The aim is to find, among 11 crystals that contain germanium, one with a volume per atom of 10.05 Å³, within 0.70 Å³. We calculate the volume per atom for one candidate at a time with vdW-DF3-opt1 in Quantum ESPRESSO. The mean atomic mass is already known for every candidate and is listed below.

```
candidate,mean atomic mass (u)
Mo3SiGe5 (C2),75
MgAg2GeSe4 (I-4),79
W4Si3Ge5 (Imm2),99
ZrPtGe2 (P4/nmm),108
NiGe2 (fluorite),68
Ge2Sb2Te5 (P-3m1),114
GeBi2Te4 (I-4m2),143
V3Ge (Pm-3n),56
GeSb2S4 (I-4m2),63
GeO2 (Pbca),35
TaW2Ge6 (C222),109
```

The choice is guided by earlier results for crystals that contain germanium, where the volume per atom is mostly larger when the mean atomic mass is higher.

First up is GeSb2S4. Its volume per atom comes out at 22.83 Å³. Too high. We move to a lower mean atomic mass and try GeO2 (35 u), which gives 9.87 Å³. That fits, so the search stops with this crystal.